**On the dependence of the maximum atomic spin moment of CrGe (P2_13) on biaxial strain in the (001) plane**

Calculations with PBEsol, run in SIESTA 5.4.2, are used to locate the biaxial strain in the (001) plane at which the maximum atomic spin moment of CrGe (P2_13) comes to 0.861 μB, with a tolerance of 0.004 μB. Calculations are available at -3, -2, -1 and 0 % and at no other settings.

At -2 %, the starting point, the result is 0.834 μB. Too low as it stands, the result leaves open which direction to take, so a second calculation follows at -1 %. It yields 0.861 μB. The target of 0.861 μB is thereby met within the tolerance, after two runs in all.